To find the biaxial strain in the (0001) plane at which ZrHfSnS6 (P3m1) has a band gap of 0.767 eV (within 0.005 eV), I ran a series of PBE+D3(BJ) calculations with VASP. Only -2, -1, 0, +1 and +2 % are available as settings for the runs.

A first calculation at -2 % comes out at 0.708 eV.

The first run used the setting at the very end of the range, and its result was too low, so the search continued with the settings on the only side left, beginning with 0 %. It gave 0.792 eV.

A straight line through the last two runs reaches the target at about -0.6 %. The nearest available setting is -1 %, which gives 0.768 eV.

The result is within the tolerance, which ends the search after three runs.